Which of these 11 crystals of space group Pm has a mean nearest-neighbour distance of 2.754 Å, give or take 0.030 Å? We go through them one by one, computing the mean nearest-neighbour distance with PET-OMat-S+D3(BJ) in UPET.

Each candidate's mean atomic mass is already available, as listed here:

\begin{tabular}{lr}
\hline
candidate & mean atomic mass (u) \\
\hline
AlIn3Sb4 & 107.31 \\
Zr2Se3S3 & 64.44 \\
W3MoTe2Se3S3 & 102.98 \\
Cs2Ag4IBrCl4 & 87.16 \\
Cd3Hg3Te4S2 & 126.13 \\
ScAlGa2N4 & 33.43 \\
Zr3HfSi2N8 & 44.31 \\
ZnCdBi4O12 & 66.98 \\
Si3GeSn2N8 & 36.17 \\
Hf3GeSn2N8 & 68.40 \\
InSb3Te3Se3 & 109.98 \\
\hline
\end{tabular}

For crystals of space group Pm, earlier results show that the mean atomic mass and the mean nearest-neighbour distance mostly rise together, with a higher mean atomic mass going along with a larger mean nearest-neighbour distance, and that guides the search.

The first calculation is for InSb3Te3Se3, and the result is 2.867 Å. The value lies above the target. A crystal with a lower mean atomic mass should help, so W3MoTe2Se3S3 (102.98 u) is next, giving 2.491 Å. The linear estimate from the last two results is a mean atomic mass of about 107.88 u. Of those left, AlIn3Sb4 is nearest, with 107.31 u, and it comes out at 2.750 Å. With that result, close to 2.754 Å, this crystal is the one the search was looking for.